Screening crystals that contain bismuth for a target formation energy

This search covers 9 crystals that contain bismuth. We seek a formation energy of -2.648 eV/atom within 0.060 eV/atom. Each candidate is calculated in turn with r2SCAN+rVV10 in the unnamed code.

Earlier calculations provide the following values of mean nearest-neighbour distance.

| candidate | mean nearest-neighbour distance (Å) |
|---|---|
| TaSn2BiO6 (Pmm2) | 2.05 |
| NbPb2BiO6 (Amm2) | 2.06 |
| GaGeBi3Se7 (P3m1) | 2.78 |
| GeBi3SbSe7 (P3m1) | 2.85 |
| Bi4Te3S3 (R3m) | 2.96 |
| AgAuSn6Bi2 (C2) | 2.90 |
| Sr2TaBiO6 (Pmm2) | 2.09 |
| Bi3Se4 (R-3m) | 2.90 |
| Sr2Ca2BiSbO (I4mm) | 2.77 |

In earlier results for crystals that contain bismuth, a higher formation energy mostly comes with a larger mean nearest-neighbour distance. Candidates are chosen with this in mind. The first candidate is Sr2Ca2BiSbO. Its formation energy comes out at -1.863 eV/atom. This is too high, so a crystal with a smaller mean nearest-neighbour distance is next: Sr2TaBiO6, with 2.09 Å. It gives -2.657 eV/atom. The tolerance is met. The search is complete after two runs.